# Adjusting the volume per atom of Cs3ZnCl5 (I4/mcm) by strain along [110] under uniaxial stress

Using PBEsol in VASP, we look for the strain along [110] under uniaxial stress at which Cs3ZnCl5 (I4/mcm) reaches a volume per atom of 33.50 Å³, allowing a deviation of 0.05 Å³. The calculations can only be run at the following settings: -3, -1.5, 0, +1.5 and +3 %.

Our first run is at 0 %. It gives 33.22 Å³.

As stretching a crystal usually gives it more volume, and the present value is too low, the search moves towards +3 %. With this setting we obtain 33.76 Å³.

A linear estimate based on the last two runs places the target at roughly +1.6 %. At +1.5 %, the closest setting we can use, the result is 33.49 Å³.

With this value inside the tolerance, the search is complete after three runs.